There are 13 crystals that contain tungsten to choose from. We want one with a density of 7.8 g/cm³, give or take 0.4 g/cm³. Each candidate is calculated in turn with PBE in VASP 6.6.1.

For each candidate, the table shows its known mean atomic mass.

```
candidate        mean atomic mass (u)
ZnWO4 (P2/c)                       52
W4Si (Im-3m)                      153
Ca3W (P6_3/mmc)                    76
KRe3W (Pm-3m)                     156
Ti2W3 (R-3m)                      129
TiW3Te (Pm-3m)                    145
Cd3W (I4/mmm)                     130
Sc6WS (Pm-3m)                      61
W3O4 (Pm-3m)                       88
Zr3W (Im-3m)                      114
WTe (Immm)                        156
SrW3 (I4/mmm)                     160
Nb2W (P4_2/mnm)                   123
```

Among crystals that contain tungsten, a higher mean atomic mass mostly goes with a higher density, according to earlier results. The search uses this to pick the next candidate.

The search begins with TiW3Te. The calculation gives 10.6 g/cm³.

That is too high. So the next crystal should have a lower mean atomic mass. We pick Zr3W, with 114 u. It gives 8.3 g/cm³.

The result is above the target. We turn to a crystal with a lower mean atomic mass: W3O4, at 88 u. Its result is 12.9 g/cm³.

This goes the wrong way. W3O4 did not follow the trend, which shows that the mean atomic mass alone does not decide. We continue. To bring the value down, we need a lower mean atomic mass. ZnWO4 has 52 u and gives 7.6 g/cm³.

That is close enough to 7.8 g/cm³. The search among the crystals ends here.